**Finding the biaxial strain in the (0001) plane at which HfSeS (P3m1) reaches a target band gap**

The question is at which biaxial strain in the (0001) plane the band gap of HfSeS (P3m1) reaches 0.65 eV, within 0.03 eV. This can be answered with calculations using PBE+D3(BJ) in VASP 6.6.1. Only the following settings can be run: -1.5, 0, +1.5 and +3 %.

A first run at 0 % comes out at 0.19 eV. The result falls short of the target, but one point gives no direction. A run at −1.5 % gives 0.00 eV. The linear estimate from the last two runs is about +3.6 %. The nearest setting I can use is +3 %, and it gives 0.65 eV. This result is close enough to 0.65 eV, and the search ends after three runs.